The goal was to identify which of 11 films with (10-10) faces that contain sulfur has an ionisation energy of 6.8 eV to within 0.1 eV. For this purpose, the ionisation energy was calculated with HSE06@PBE in GPAW 26.7.0, one candidate after another. Structural relaxation had been carried out separately with r2SCAN before the properties were computed.

Values of the band gap for all candidates are available from earlier calculations and are listed below.

| candidate | crystal structure | film | band gap (eV) |
|---|---|---|---|
| Mg2SnS3(10-10) | P-3m1 | 13.1 Å | 1.657 |
| MgS(10-10) | wurtzite | 13.9 Å | 4.292 |
| CdS(10-10) | wurtzite | 14.3 Å | 2.235 |
| KBiS2(10-10) | R-3m | 7.2 Å | 1.054 |
| ZnS(10-10) | wurtzite | 9.8 Å | 3.464 |
| ZnPbSeS(10-10) | P6_3mc | 3.4 Å | 2.184 |
| BeS(10-10) | wurtzite | 17.7 Å | 4.526 |
| CdPbSeS(10-10) | P6_3mc | 10.7 Å | 2.129 |
| MgCd5SeS5(10-10) | P31m | 12.4 Å | 2.689 |
| Cd2SeS(10-10) | P6_3mc | 11.0 Å | 1.650 |
| Mg3Se2S(10-10) | P-3m1 | 9.8 Å | 1.618 |

Since earlier results for films with (10-10) faces that contain sulfur show that a higher ionisation energy is mostly found where the band gap is larger, the search was directed accordingly.

The search started with KBiS2(10-10), whose ionisation energy comes out as 5.1 eV.

The value falls short of the target, and we therefore selected ZnS(10-10), whose band gap of 3.464 eV is larger. Its calculation gives 6.8 eV.

This candidate is accordingly the crystal in question, which brought the search to an end.